A value of the strain along [0001] under uniaxial stress is sought for which Mg2TiGeO6 (R3) has a density of 4.256 g/cm³, within 0.004 g/cm³. The density is calculated with rigid-ion Morse using LAMMPS 22 Jul 2025. Calculations are available only at the settings -1.6, -0.8, 0, +0.8 and +1.6 %.

At 0 %, a value of 4.298 g/cm³ is obtained. So far the value is too high. It is known that stretching a crystal usually lowers its density, and the search is therefore moved to +1.6 %, where 4.253 g/cm³ results. The tolerance is met, and no further runs are needed. In all, two runs were made.